**Searching crystals of space group Pmn2_1 for a target longitudinal speed of sound**

The aim is to find, among 9 crystals of space group Pmn2_1, a crystal with a longitudinal speed of sound of 5.53 km/s, accepted within 0.10 km/s. Each candidate is calculated separately with r2SCAN, using VASP. Each candidate's mean atomic mass is already known. The table below lists these values.

\begin{tabular}{lr}
\hline
candidate & mean atomic mass (u) \\
\hline
RuAsP & 68.99 \\
AlGaPN & 35.42 \\
RuSbAs & 99.25 \\
Cd2SeS & 83.96 \\
Al2AsP & 39.96 \\
Ga2AsP & 61.34 \\
In2AsP & 83.88 \\
HgCdSe2 & 117.74 \\
GaAlAs2 & 61.64 \\
\hline
\end{tabular}

For crystals of space group Pmn2_1, earlier results indicate that the longitudinal speed of sound is mostly lower where the mean atomic mass is higher. The search uses this to decide which candidate to try.

The first calculation is for Ga2AsP. Its longitudinal speed of sound comes out as 5.65 km/s. To bring the value down, the next candidate should have a higher mean atomic mass. The choice is GaAlAs2, at 61.64 u, which gives 5.51 km/s. With this result inside the tolerance, the crystal is identified, and the workflow stops after two runs.